### Finding the biaxial strain in the (001) plane that gives Cr3GaN (Pm-3m) the wanted volume per atom

The question here is what biaxial strain in the (001) plane brings the volume per atom of Cr3GaN (Pm-3m) to 11.502 Å³, to within 0.020 Å³. Calculations with PET-OMat-S in UPET 0.3.1 answer it. The runs are limited to the following settings: -1, 0, +1 and +2 %.

First run at 0 %: 11.207 Å³. The value so far is too low. Since stretching a crystal usually gives it more volume, the next run goes to +2 %, which gives 11.514 Å³. Good enough. The search ends here, after two runs in total. An interpolation between runs puts exactly 11.502 Å³ at about +1.92 %.